Question: which biaxial strain in the (001) plane gives CaCu2O4 (I4_1/a) a mean nearest-neighbour distance of 1.906 Å, to within 0.001 Å? Runs with VASP 6.6.1 at the r2SCAN level settle it. Runs are available only at -4.5, -3, -1.5 and 0 %.

First result: 1.919 Å, at 0 %. With the value too high and given that stretching a crystal usually moves its atoms apart, the search continues at −1.5 %: 1.913 Å. From a straight line through the last two runs, the estimate is −3.3 %. The run at −3 %, nearest to it, gives 1.906 Å. The target, 1.906 Å, is met within tolerance, and the search ends.